**On the biaxial strain in the (001) plane required for a prescribed density of SiGe (I-4m2)**

For SiGe (I-4m2), the biaxial strain in the (001) plane is sought that yields a density of 3.962 g/cm³, with a tolerance of 0.006 g/cm³. Answers are obtained from PBEsol calculations carried out with VASP. The set of settings at which runs were possible comprises -2.4, -1.6, -0.8 and 0 % and no others.

At 0 %, the first result is 3.925 g/cm³. The current value is too low. As stretching a crystal usually lowers its density, the appropriate next setting is −0.8 %, for which the calculation returned 3.964 g/cm³. This value lies within the tolerance, and the search therefore ends after two runs.